Using PBEsol in Quantum ESPRESSO 7.5, I searched for the biaxial strain in the (001) plane at which LaNbO4 (I4_1/a) has a strain normal to the plane of -1.431 %, within 0.300 %. The answer has to come from runs at -3, -1.5, +1.5 and +3 %, as I cannot run at any other setting.

My first run was at +3 %, and the result is -2.422 %. The current value is too low. From physics, a crystal that is stretched in a plane usually gets thinner across it. The next setting is therefore +1.5 %, and there the value is -1.271 %. This is within the tolerance, so I ended the search here.